## Search among crystals that contain bismuth for a set formation energy

Goal: among 13 crystals that contain bismuth, find one with a formation energy of -2.07 eV/atom (tolerance 0.10 eV/atom). Each candidate is calculated separately in Quantum ESPRESSO 7.5 at the PBE level. Each candidate already has a calculated volume per atom. These are:

```
candidate   structure  volume per atom (Å³)
Cd2BiAsSe6       P31m                  27.1
RbTlBi2O4          C2                  23.1
LaFe2BiO6          R3                  12.6
KZr2BiO6         Pmm2                  14.8
YBiTeO2          I4mm                  20.1
NaBiSe2          Imma                  26.9
KTi2BiO6         Amm2                  12.8
ScAl2BiO6          R3                  10.8
KNb2BiO6       P4/mmm                  13.4
LiBiO3           C2/c                  14.2
TlAuBi2        P4/mmm                  27.8
Ga3BiP2         I-4m2                  24.6
Ca2TaBiO6      P4/mmm                  15.2
```

Guide for the choice: in earlier results for crystals that contain bismuth, volume per atom and formation energy mostly rise together.

1. For Cd2BiAsSe6, taken first, the formation energy is -0.18 eV/atom.
2. Since the value is too high, a crystal with a smaller volume per atom is chosen next. This is KZr2BiO6, with 14.8 Å³, and it gives -2.60 eV/atom.
3. The result lies below the target. The next candidate therefore has a larger volume per atom: YBiTeO2, at 20.1 Å³, which gives -1.89 eV/atom.
4. The result is above target. Next comes Ca2TaBiO6, whose volume per atom is smaller at 15.2 Å³, and it gives -2.14 eV/atom.

This crystal fits the target, and the search ends after four runs.